Runs with PBEsol in Quantum ESPRESSO were made to find the share of Rh replaced by Ru at which Rh (fcc) had a volume per atom of 13.513 Å³, within 0.010 Å³. Runs were possible only at the following settings: 0, 25, 50, 75 and 100 %.

The search began at 100 %, which gave 13.362 Å³.

A value that was too low came from the first run, which had used the setting at the end of the range. The search therefore continued with 75 % on the only side left, and this run gave 13.379 Å³.

The previous step moved in the right direction without reaching the target, so the search continued at 50 %, which gave 13.416 Å³.

Continuing in the same direction, the next run was made at 0 %. The result was 13.536 Å³.

The target lay between the results at 0 % and 50 %, so the next run was made at 25 %, between the two. It gave 13.475 Å³.

No available setting met the tolerance. Settings 0 % and 25 % were neighbours whose results bracketed the target of 13.513 Å³, yet both fell outside the tolerance. The closest result, 13.536 Å³, came from 0 %. Linear interpolation between them placed the target at about 9 %.